Which of the crystals of three elements has the wanted Debye temperature

We are looking for a Debye temperature of 153 K, within 10 K, among 10 crystals of three elements. The Debye temperature is calculated for one crystal at a time, with PET-OMAD-S in UPET 0.3.1.

For every candidate the mean atomic mass is already known. Here it is:

```
candidate              mean atomic mass (u)
HfInAu (half-Heusler)                 163.4
Al3As2P (Cm)                           43.6
YGa2N3 (P-3m1)                         45.1
TiTaMo2 (Pmmm)                        105.2
TiNb2Si6 (C222)                        44.7
Al5Sb4As (R3m)                         69.7
Hg3SeS2 (Imm2)                        124.1
Sc3Rh2Ru (P-3m1)                       73.6
NaInSe2 (R-3m)                         73.9
AlGa2P3 (I-4m2)                        43.2
```

To choose the next candidate, we use a trend from earlier results for crystals of three elements: where the mean atomic mass is higher, the Debye temperature is mostly lower. As a first try we take AlGa2P3. The calculated Debye temperature is 428 K. That's above the target. Next is Hg3SeS2, whose mean atomic mass is higher at 124.1 u, and it gives 153 K. The result is close enough, so the search can stop here with this crystal.